### Tuning the minimum direct gap of Mg2PN3 (Cmc2_1) by strain along [010] under uniaxial stress

At which strain along [010] under uniaxial stress does the minimum direct gap of Mg2PN3 (Cmc2_1) come to 4.310 eV, within 0.006 eV? Calculations with PBEsol, run in GPAW 26.7.0, are used to settle this. Calculations are limited to a fixed set of settings, namely -2.4, -1.2, 0, +1.2 and +2.4 %.

A first calculation at 0 % yields 4.338 eV. Because the result is too high and one run cannot tell which way to go, -2.4 % is tried as a second setting, giving 4.352 eV.

The value moved away from the target, so the next run is made on the other side, at +1.2 %, giving 4.312 eV. This meets the target within the allowed tolerance, and the search ends with three runs in total.

Each run mentioned above appears in the table below, listed in the order of execution.

| strain (%) | minimum direct gap (eV) |
|---|---|
| 0 | 4.338 |
| -2.4 | 4.352 |
| 1.2 | 4.312 |